Effect of pressure on the lattice parameter c of ZnBeGe2N4 (I-4)

This section determines, by r2SCAN+D3(BJ)+SOC calculations in the unnamed code, the pressure for which the lattice parameter c of ZnBeGe2N4 (I-4) is 8.568 Å, within 0.003 Å. The admissible settings for a run are limited to 0, 1.5, 3 and 4.5 GPa.

A first calculation at 0 GPa gives a value of 8.622 Å.
At this stage the result was too high. It is known that pressure usually shortens the lattice parameters. Accordingly, the search moved to 1.5 GPa, where the calculated value was 8.603 Å.
Drawing a straight line through the two latest results gives about 4.3 GPa for the target. The run is made at 4.5 GPa, the nearest available setting, and yields 8.568 Å.
As this is within the tolerance of the target value, no further runs were made. The search required three runs.